The aim is to find, among 15 films that contain aluminium, one whose surface energy equals 1.79 J/m² within 0.03 J/m². Candidates are calculated one at a time with EAM, using LAMMPS.

Earlier calculations provide the mean nearest-neighbour distance of each candidate, listed as follows.

| candidate | crystal structure | film | mean nearest-neighbour distance (Å) |
|---|---|---|---|
| Al6Ag(100) | C2/m | 8.7 Å | 2.76 |
| Al2Pd(111) | antifluorite | 10.3 Å | 2.57 |
| TaAl2Ni(100) | I-4m2 | 3.8 Å | 2.63 |
| Al2Cu3(001) | C2/m | 4.2 Å | 2.48 |
| AlPb(100) | C2/m | 10.6 Å | 2.96 |
| AlNi(10-10) | R-3m | 7.0 Å | 2.44 |
| Al5Ni2(11-20) | R-3m | 7.1 Å | 2.51 |
| TiTaAl8(110) | P2/m | 7.6 Å | 2.74 |
| Al2CuAg2(001) | C2/m | 4.6 Å | 2.72 |
| Al3Co2Ag2(010) | Cm | 5.7 Å | 2.58 |
| Al2Cu(110) | Pmmm | 8.7 Å | 2.60 |
| AlCoAgPt(110) | F-43m | 4.3 Å | 2.60 |
| Al3Cu4(11-20) | R-3m | 6.7 Å | 2.54 |
| TaAl(11-20) | WC type | 7.3 Å | 2.74 |
| AlNiCu(11-20) | P3m1 | 4.0 Å | 2.52 |

The choice of candidates follows a trend from earlier results for films that contain aluminium: a larger mean nearest-neighbour distance mostly comes with a lower surface energy.

As the first candidate, Al2CuAg2(001) has a surface energy of 1.24 J/m². Since the result falls short of the target, the next candidate has a smaller mean nearest-neighbour distance. This is Al2Cu3(001) (2.48 Å), which gives 1.54 J/m². The value is too low. We therefore turn to AlNi(10-10), whose mean nearest-neighbour distance is smaller at 2.44 Å, and obtain 1.78 J/m². The search is thus complete after three runs, with this crystal as the result.